Target: lattice parameter a of AlB2N3 (Cmc2_1) at 2.7238 Å ± 0.0030 Å. Variable: pressure. Method optB88-vdW, program VASP 6.6.1. Runs are available only at 0, 4, 8, 12 and 16 GPa.

Initial setting 0 GPa, result 2.7315 Å. 8 GPa was chosen next because pressure usually shortens the lattice parameters and the value so far is too high. It gives 2.7053 Å. Estimate by straight line: 2.4 GPa. Next run at 4 GPa: 2.7180 Å. The two neighbouring settings 0 GPa and 4 GPa bracket the target of 2.7238 Å, yet both results are outside the tolerance, so the search stops here. Nearest result: 2.7180 Å, for 4 GPa. Linear estimate of where the target would be reached: 2.3 GPa.